Setting the minimum direct gap of AlGa3AsP3 (Cm) by adjusting the biaxial strain in the (001) plane

I search for the biaxial strain in the (001) plane at which the minimum direct gap of AlGa3AsP3 (Cm) comes to 1.12 eV, accepting a deviation of 0.02 eV. Each run is a PBE+D3 calculation in CP2K. I can only carry out calculations at 0, +1, +2 and +3 % and at no other setting.

At 0 % I obtain 1.35 eV. Starting from the extreme setting gave a value that is too high, so I move inward to +2 %. The result is 1.12 eV. This is within the tolerance, so the search ends here after two runs.